## Biaxial strain in the (0001) plane needed for the target density of FeCuSe2 (P3m1)

The task is to find the biaxial strain in the (0001) plane giving FeCuSe2 (P3m1) a density of 5.33 g/cm³, to within 0.01 g/cm³. Runs are done with PET-OMat-S in UPET. Calculations can be run at -1.5, -0.75, 0, +0.75 and +1.5 % and at no other settings.

We start at -1.5 % and obtain 5.48 g/cm³.

It is known that stretching a crystal usually lowers its density. With the value too high, the next setting is -0.75 %, and it gives 5.44 g/cm³.

The last two runs, joined by a straight line, point to about +1.31 %. The nearest setting available is +1.5 %, which gives 5.28 g/cm³.

By a straight line through the last two points, the target lies near +0.80 %. At +0.75 %, the closest available, the result is 5.33 g/cm³.

The target, 5.33 g/cm³, is met within tolerance. Search complete.

Runs to date, in order of execution:

| strain (%) | density (g/cm³) |
|---|---|
| -1.5 | 5.48 |
| -0.75 | 5.44 |
| 1.5 | 5.28 |
| 0.75 | 5.33 |